At which biaxial strain in its plane does the minimum optical phonon frequency of WMoS4 (single layer) reach 148.8 cm⁻¹, within 0.5 cm⁻¹? To answer this I ran calculations with PET-OMat-S in UPET 0.3.1. Runs are possible only at the following settings: -2, -1, 0, +1 and +2 %.

At +1 %, the first calculation gave 140.1 cm⁻¹.
The result is too low, but a single run cannot indicate the direction. A second run at 0 % gave 142.2 cm⁻¹.
Drawing a straight line through the last two results, one arrives at about -3.1 %. The closest setting available is -2 %, and it gave 148.9 cm⁻¹.
As this is within the tolerance, no further runs were needed. The search took three runs in total.

The following table summarises each run in turn, from first to last.

| strain (%) | min. optical phonon at Γ (cm⁻¹) |
|---|---|
| 1 | 140.1 |
| 0 | 142.2 |
| -2 | 148.9 |